Which of 13 films with (001) faces has an ionisation energy of 6.784 eV, within 0.100 eV? The ionisation energy is calculated for one candidate at a time, with PBEsol in VASP.

Earlier calculations provide the mean nearest-neighbour distance of every candidate. The values are shown below.

```
candidate       crystal structure                    film  mean nearest-neighbour distance (Å)
PbS(001)                rock salt                  11.7 Å                                2.740
Zr3S2O4(001)                    –   8 Å, S at the surface                                2.139
CdBiS2Cl(001)                Pnma                  18.8 Å                                2.575
MgO(001)                rock salt                  16.8 Å                                2.100
Ti2GeO6(001)                   C2                  17.8 Å                                1.749
Sr2TiO4(001)               I4/mmm                   6.3 Å                                2.148
NaPF6(001)                  Fm-3m                  11.7 Å                                1.703
HfPbO3(001)                  Pnma                   5.8 Å                                2.048
Mg2PbSe3(001)                   –  9 Å, Mg at the surface                                2.829
Al4GeO8(001)                 C2/m                  15.1 Å                                1.790
Hf2Ti3O10(001)                  –  7 Å, Hf at the surface                                1.913
BaSe(001)               rock salt                  13.1 Å                                3.230
Y2O3(001)                 P-42_1c                   5.9 Å                                2.059
```

Earlier results for films with (001) faces show that those with a larger mean nearest-neighbour distance mostly have a lower ionisation energy. This was used to guide the choice of candidates.

Sr2TiO4(001) is calculated first. An ionisation energy of 4.059 eV is obtained.

The last value lies below the target. Moving to a smaller mean nearest-neighbour distance, NaPF6(001) (1.703 Å) is calculated, and 9.354 eV is obtained.

A straight line through the last two results puts the target at a mean nearest-neighbour distance of about 1.919 Å. Of the remaining candidates, Hf2Ti3O10(001) comes closest with 1.913 Å, and it gives 4.652 eV.

The straight line through the two latest results indicates a mean nearest-neighbour distance of about 1.818 Å. Among those left, Al4GeO8(001), at 1.790 Å, is nearest. It yields 6.663 eV.

A straight line through the last two results puts the target at a mean nearest-neighbour distance of about 1.783 Å. Of the remaining candidates, Ti2GeO6(001) comes closest (1.749 Å), and it gives 7.062 eV.

The search is concluded without a match. From the results obtained and the rule used to guide the search, the wanted crystal is expected to have a mean nearest-neighbour distance between 1.749 Å and 1.790 Å, but none of the untried candidates falls within this interval. The closest value found was that of Al4GeO8(001), 6.663 eV.